Calculations with SevenNet-l3i5 in SevenNet are used to determine the biaxial strain in the (100) plane at which Ge3Sb2Te3S3 (Cm) attains a mean nearest-neighbour distance of 2.604 Å, to within 0.001 Å. The calculations, however, can be carried out only at the settings -1.5, -0.75, 0, +0.75 and +1.5 %, and the answer must therefore be sought among these values.

At 0 %, the starting point, the result is 2.598 Å. As the result is too low and one run is not enough to tell the direction, we try +1.5 % next, which gives 2.587 Å. The last two runs, joined by a straight line, suggest that the target is reached at about −0.82 %. We therefore take −0.75 %, the nearest setting, and obtain 2.604 Å. The value is within the tolerance, so the search stops at this point.